For AlN (wurtzite), the biaxial strain in the (0001) plane is sought at which the volume per atom equals 10.60 Å³ within a tolerance of 0.01 Å³. The calculations use PBEsol in VASP. At settings other than -0.5, 0, +0.5 and +1 %, no runs could be done.

At 0 %, the first calculation yields 10.46 Å³. The current result is too low, and stretching a crystal usually gives it more volume. This fixes the side on which the next setting is chosen. At +0.5 % the calculation gives 10.53 Å³. A straight line through the last two runs reaches the target at about +1.00 %. The nearest available setting is +1 %, which gives 10.60 Å³. This lies within the tolerance, and the search ends after three runs.